Among 10 crystals of two elements, we look for one with a linear thermal expansion coefficient at 300 K of 3.4 ×10⁻⁶/K, within 0.6 ×10⁻⁶/K, calculating each candidate separately with PBEsol in VASP. Below, the Debye temperature of each candidate is given as found in earlier calculations.

| candidate | structure | elastic Debye temperature (K) |
|---|---|---|
| GaN | zinc blende | 615 |
| Ca3Sb2 | P-3m1 | 220 |
| CaZn5 | P6/mmm | 359 |
| Mo3Ge | Pm-3n | 483 |
| Si7C | Amm2 | 636 |
| NiS | R3m | 490 |
| CoSi | C2/m | 613 |
| SiGe2 | I4_1/amd | 416 |
| RhS2 | Pa-3 | 418 |
| OsAs2 | Pnnm | 435 |

Within crystals of two elements, those with a higher Debye temperature have mostly shown a smaller linear thermal expansion coefficient at 300 K in earlier results, and this guides the search. First in line is NiS, with a calculated value of 10.6 ×10⁻⁶/K. Since the value is too high, we turn to Si7C, with a higher Debye temperature of 636 K. The result is 1.5 ×10⁻⁶/K. Next comes CoSi, whose Debye temperature of 613 K is closest to the linear estimate of 606 K. Its result is 8.8 ×10⁻⁶/K. This is too high, so a crystal with a higher Debye temperature is tried next: GaN, whose Debye temperature is 615 K. It gives 3.9 ×10⁻⁶/K. After four runs, the answer is GaN, whose value of 3.9 ×10⁻⁶/K agrees with the target of 3.4 ×10⁻⁶/K.